**Searching crystals of two elements for a chosen minimum direct gap**

We look for a minimum direct gap of 3.2 eV, within 0.1 eV, among 9 crystals of two elements. Each candidate is calculated separately. The method is MGGAC, the program VASP 6.6.1. The crystal structures were relaxed beforehand with r2SCAN. The mean atomic mass is already known for every candidate. The table lists it.

| candidate | structure | mean atomic mass (u) |
|---|---|---|
| SiC | P6_3mc | 20.05 |
| TiO2 | I4_1/amd | 26.62 |
| AlN | wurtzite | 20.49 |
| SnO2 | rutile | 50.24 |
| BN | zinc blende | 12.41 |
| InP | zinc blende | 72.90 |
| Ge3P4 | P-43m | 48.83 |
| GaAs | zinc blende | 72.32 |
| BeTe | zinc blende | 68.31 |

The mean atomic mass helps us here. In earlier results for crystals of two elements, crystals with a higher mean atomic mass mostly had a smaller minimum direct gap. Our first choice is AlN. The calculated minimum direct gap is 5.5 eV. The result is too high. A crystal with a higher mean atomic mass should help. We choose Ge3P4, at 48.83 u, and get 0.9 eV. The value is below the target. Next comes TiO2, whose mean atomic mass is lower at 26.62 u. The result is 3.2 eV. With this crystal the search is complete.